# Locating the biaxial strain in the (001) plane that yields a desired volume per atom for Si4GeSnN8 (Pm)

For Si4GeSnN8 (Pm), we vary the biaxial strain in the (001) plane until the volume per atom matches 12.00 Å³ to within 0.02 Å³, calculated with PET-OMAD-S in UPET 0.3.1. No setting other than 0, +0.8, +1.6 and +2.4 % can be sampled.

A first calculation at +0.8 % returns 11.76 Å³. The value obtained so far is too low. It is known that stretching a crystal usually gives it more volume, so the search moves to +1.6 % and obtains 11.88 Å³.

From a straight line through the last two runs, the target lies near +2.40 %. Running at the nearest setting, +2.4 %, yields 12.00 Å³. This value falls inside the tolerance, which concludes the search.